This search looks for the pressure that brings the volume per atom of ZnCd5SeS5 (P3m1) to 24.02 Å³, within 0.03 Å³, using Stillinger-Weber in LAMMPS. Calculations are available at 0, 0.5, 1 and 1.5 GPa and at no other settings.

Starting at 0.5 GPa: 24.22 Å³.

Current result too high, and pressure lowers the volume per atom, so the search moves to 1.5 GPa. Result: 23.86 Å³.

The last two runs give a linear estimate of about 1.06 GPa. Nearest available: 1 GPa, with 24.03 Å³.

Close enough to 24.02 Å³, and the search stops here.